# Finding a crystal with a set transverse speed of sound among crystals of space group Cmm2

The question in this part is which of 9 crystals of space group Cmm2 has a transverse speed of sound of 2.46 km/s, within 0.08 km/s, where the transverse speed of sound is calculated for one candidate at a time with PBEsol in VASP 6.6.1.

The table below gives the mean nearest-neighbour distance for each candidate, taken from earlier calculations.

| candidate | mean nearest-neighbour distance (Å) |
|---|---|
| ZnCd3Te2S2 | 2.508 |
| TaNbW2 | 2.732 |
| Ba2TeS5 | 2.506 |
| Si2GeSnO8 | 1.819 |
| TaW2Mo | 2.718 |
| HfSiGeSnO8 | 1.866 |
| Hf2SiGeO8 | 1.872 |
| Si5Sn2C | 2.202 |
| TiTaW2 | 2.717 |

Previous results for crystals of space group Cmm2 reveal a tendency for a larger mean nearest-neighbour distance to accompany a lower transverse speed of sound, and the candidates were chosen with this in mind.

The search begins with Si2GeSnO8, for which the calculation gives 5.11 km/s. This is too high, so the next candidate should have a larger mean nearest-neighbour distance: TaNbW2, with a mean nearest-neighbour distance of 2.732 Å, which gives 2.41 km/s. This value is sufficiently close to the target, so this crystal is the one the search was aiming for.